# Choosing among crystals of space group P4/mmm that contain iodine by minimum direct gap

This example searches among 8 crystals of space group P4/mmm that contain iodine. The goal is a minimum direct gap of 1.213 eV, within 0.100 eV. Each run calculates one candidate with PBEsol in Quantum ESPRESSO. Each candidate's formation energy is known from earlier calculations and is shown in the table.

```
candidate   formation energy (eV/atom)
Cs2IBr                           -1.80
BaLi4Se2I2                       -1.37
Rb2IBr                           -1.75
CsNaPb2I6                        -1.00
CsAgPb2I6                        -0.62
K2IBr                            -1.73
CaLi4Se2I2                       -1.36
Rb2SnPbI6                        -1.09
```

What do earlier results tell us? For crystals of space group P4/mmm that contain iodine, the minimum direct gap is mostly smaller when the formation energy is higher. We pick candidates with this in mind.

For Rb2IBr, the first candidate, we get 3.923 eV. We are too high. A crystal with a higher formation energy should help. CsNaPb2I6 has -1.00 eV/atom and gives 1.213 eV. This crystal meets the target of 1.213 eV. We stop after two runs.